### Looking among crystals of two elements for a set Young's modulus

Of 12 crystals of two elements, one is sought whose Young's modulus is 120 GPa, within 3 GPa. Runs use PBE in VASP 6.6.1, one candidate after another. Earlier calculations give the volume per atom of each candidate, as listed below.

| candidate | volume per atom (Å³) |
|---|---|
| Fe2Ni (I4/mmm) | 11.4 |
| LiPd3 (Cu3Au type) | 14.6 |
| IrSn2 (fluorite) | 22.2 |
| CuMo (P4/mmm) | 13.9 |
| AlCo3 (Cu3Au type) | 11.4 |
| YSe (rock salt) | 24.0 |
| CaPd2 (cubic Laves) | 19.3 |
| Si7Ge (I-42m) | 20.8 |
| SiO2 (Pna2_1) | 15.6 |
| GaFe3 (Cu3Au type) | 12.2 |
| ScN (P6_3/mmc) | 13.6 |
| TaAs (rock salt) | 18.3 |

Earlier results for crystals of two elements show that those with a larger volume per atom mostly have a lower Young's modulus. This guides the choice here, though the rule is drawn from crystals of two elements only.

The search starts with GaFe3, whose Young's modulus comes out at 159 GPa. Too high. The next candidate should have a larger volume per atom, so TaAs (18.3 Å³) is tried. It gives 118 GPa. Having found the crystal that meets the target, the search stops after two runs.